Using PBE in VASP, we search for the biaxial strain in the (10-10) plane at which the volume per atom of Na2HCl (R-3m) comes to 18.81 Å³, allowing a deviation of 0.02 Å³. The calculations cover only the settings -1, -0.5, 0, +0.5 and +1 %.

At 0 %, the starting point, the calculation yields 19.04 Å³. The value so far is too high. Since stretching a crystal usually gives it more volume, the next run moves to -1 %, which gives 18.81 Å³. Here the result reaches the target of 18.81 Å³ within the tolerance, and the search ends.